For TiCrMo2B4 (Amm2), we search for the biaxial strain in the (100) plane that yields an in-plane stress of 5.1 GPa within 1.0 GPa, running PBE calculations in the unnamed code. Runs are available at -2, -1, +1 and +2 % and at no other settings.

Starting at −1 %, we find −6.2 GPa. The value so far is too low. Since more stretching needs more tensile stress, the search moves to +2 %, which gives 10.8 GPa. A straight line through the last two runs reaches the target at about +1.0 %. The nearest available setting is +1 %, and it gives 5.7 GPa. The search ends at +1 %, where 5.7 GPa meets the target after three runs.